Crystals that contain aluminium: a search by formation energy

The question is which of 10 crystals that contain aluminium has a formation energy of -0.529 eV/atom, to within 0.060 eV/atom. To answer it, we calculate the formation energy candidate by candidate, using PBE in VASP.

Before we start, it helps to look at the volume per atom of each candidate. These values come from earlier calculations:

| candidate | structure | volume per atom (Å³) |
|---|---|---|
| Al3Co3CuPt | P4mm | 12.21 |
| La2LuAlO6 | P-6m2 | 15.14 |
| Al4CuPd | P4/mmm | 17.04 |
| AlGa3InSb5 | Imm2 | 31.35 |
| GaAlN2 | Cm | 11.19 |
| AlGaIn2As3N | R3m | 23.02 |
| Al2AgPdSn2 | P-6m2 | 20.92 |
| TiAlCu2 | P4/mmm | 14.08 |
| LuCr4Al8 | I4/mmm | 15.32 |
| Rb6AlInO6 | Cm | 21.87 |

Earlier results tell us something useful about crystals that contain aluminium: when the volume per atom is larger, the formation energy is mostly higher as well. This guides which candidate we pick.

The first candidate is GaAlN2, which gives -0.934 eV/atom.

That is too low, so next we try a crystal with a larger volume per atom: TiAlCu2, whose volume per atom is 14.08 Å³. It gives -0.179 eV/atom.

With a straight line through the last two results, the target should be at a volume per atom of about 12.74 Å³. Nearest to that among the rest is Al3Co3CuPt, at 12.21 Å³, which gives -0.491 eV/atom.

This crystal meets the target of -0.529 eV/atom, so no more candidates need to be checked. In total the search took three runs.